**Share of Ta replaced by Y needed for a given lattice parameter a in Ta (bcc)**

This search varies the share of Ta replaced by Y for Ta (bcc). The target is a lattice parameter a of 3.339 Å, give or take 0.001 Å. The calculations use PET-MAD-S 1.6 in UPET. Calculations can be done for 0, 1.85, 3.12 and 6.25 % and for no other setting.

We start at 0 %. The result is 3.310 Å. The first run at an extreme setting gave a value that was too low. This leaves settings on one side only. We therefore try 3.12 %. The result is 3.325 Å.

Drawing a straight line through the last two results gives about 6.0 %. The nearest setting we can use is 6.25 %. There the value is 3.339 Å. This is close enough to the target of 3.339 Å. The search is complete.